Target: a melting point of 2238.20 K for AlNi (CsCl type), with a tolerance of 20.00 K. The setting to vary is the pressure, and the calculations use r2SCAN in VASP. A machine-learned potential gave a first melting point, which was then corrected to r2SCAN. The settings available for the runs are 0, 4, 8 and 12 GPa, and no others.

Run one is at 0 GPa. It gives 2046.36 K.

The value from the first run, made at the extreme setting, is too low. With only one direction left, we take 8 GPa next. The result is 2429.32 K.

The linear estimate from the last two runs puts the target near 4.0 GPa. We run at 4 GPa, the closest setting available, and get 2246.73 K.

That is within the tolerance, and the search ends after three runs.